Candidates: 9 crystals that contain bismuth. Wanted: a degree of spin polarisation near the Fermi level of 53.5 %, tolerance 3.0 %. The degree of spin polarisation near the Fermi level is computed candidate by candidate with LAK in VASP. Relaxation of the structures preceded these runs and used PBEsol.

The mean atomic mass is already known for every candidate:

| candidate | structure | mean atomic mass (u) |
|---|---|---|
| AlRuBi2O6 | R-3 | 64.2 |
| ScFe2BiO6 | R3 | 46.2 |
| EuZn2BiP | P3m1 | 104.5 |
| MnFeBi2O6 | R3 | 62.5 |
| FeBiSe3 | R3m | 100.3 |
| MnAlBi2O6 | R3 | 59.6 |
| AlFeBi2O6 | C2/m | 59.7 |
| Cr2BiSb3 | Pm | 113.0 |
| FeBiI | Pmn2_1 | 130.6 |

Guide for this search: among crystals that contain bismuth, those with a higher mean atomic mass mostly have a lower degree of spin polarisation near the Fermi level. This comes from earlier results.

First: MnAlBi2O6. Result: 100.0 %. Too high. So the next pick has a higher mean atomic mass. FeBiSe3, with 100.3 u, gives 11.1 %. That is too low. Next comes a crystal with a lower mean atomic mass: AlRuBi2O6, at 64.2 u. It gives 100.0 %. Search closed with no hit. Lower bound on mean atomic mass: 64.2 u. Upper bound: 100.3 u. Both come from the results so far and the rule behind the search. The untried candidates all lie outside these bounds. Nearest result: FeBiSe3, 11.1 %.